Using PBE in VASP 6.6.1, I searched for the biaxial strain in the (001) plane at which the calculated density of Zn3CdSeS3 (Cm) equals 4.438 g/cm³ to within 0.005 g/cm³. Calculations can be carried out only at the following settings: -0.8, 0, +0.8 and +1.6 %.

I began at 0 % and obtained 4.472 g/cm³.

The value obtained so far was too high. Since stretching a crystal usually lowers its density, I chose +1.6 % as the next setting, which gave 4.403 g/cm³.

A linear estimate from the last two runs places the target near +0.79 %. I therefore ran at +0.8 %, the closest setting available, and obtained 4.437 g/cm³.

This is close enough to 4.438 g/cm³ to fall within the tolerance, so no further runs were needed.